### Identification of a crystal with a target effective electron mass among crystals that contain carbon

Calculations with PBEsol in GPAW 26.7.0 are used to search 15 crystals that contain carbon for one with an effective electron mass of 0.487 mₑ, within 0.030 mₑ. Only one candidate is calculated at a time. Earlier calculations give the minimum direct gap of the candidates, which is tabulated below.

```
candidate,structure,minimum direct gap (eV)
Al4SeC2S,I-4,1.36
SiCO4,F-43m,5.84
Sc2CS,P3m1,1.28
CaMgC2O6,R-3,5.48
GeB12C2,Cm,2.25
K2CaC2O6,R-3m,4.41
Zr2HfSiC4,P3m1,0.89
Cs4AgRhC4,P-3m1,0.96
TiC,zinc blende,0.36
SrCN2,R-3m,4.18
SiSnC2,P6_3mc,2.37
SiCO4,P6_3,6.18
CdCO3,R-3c,3.67
Na2Mg2CS,P4mm,0.87
CaCdC2O6,R-3,4.36
```

For crystals that contain carbon, earlier results indicate that the effective electron mass is mostly larger where the minimum direct gap is larger. This trend is used in choosing the next candidate.

The first candidate is Sc2CS, and its effective electron mass is found to be 1.127 mₑ.

The value lies above the target. A candidate with a smaller minimum direct gap is therefore needed, and TiC, with 0.36 eV, is calculated, giving 0.494 mₑ.

Since the target of 0.487 mₑ is met within the tolerance, this crystal is taken as the answer.